## Finding the biaxial strain in the (001) plane that gives ZnGeP2 (I-42d) its wanted minimum direct gap

The task: find the biaxial strain in the (001) plane that gives ZnGeP2 (I-42d) a minimum direct gap of 2.18 eV, within 0.01 eV. We use HSE06 in VASP. We use crystal structures that r2SCAN relaxed beforehand. The available runs use -1.5, -1, -0.5 and 0 %, and nothing lies in between.

A first run at 0 % returns 2.07 eV. The search starts at the end of the available range, but the value there is too low. As a result, every remaining candidate lies on one side, and -0.5 % comes next. It yields 2.13 eV. A linear estimate from the last two runs puts the target near -0.92 %. We run the nearest available setting, -1 %, and obtain 2.16 eV. From a straight line through the last two points, the target lies at about -1.33 %. The nearest setting, -1.5 %, gives 2.18 eV. That is close enough to the target of 2.18 eV, and the search ends here.

The table lists each of these runs in turn, from first to last.

| strain (%) | minimum direct gap (eV) |
|---|---|
| 0 | 2.07 |
| -0.5 | 2.13 |
| -1 | 2.16 |
| -1.5 | 2.18 |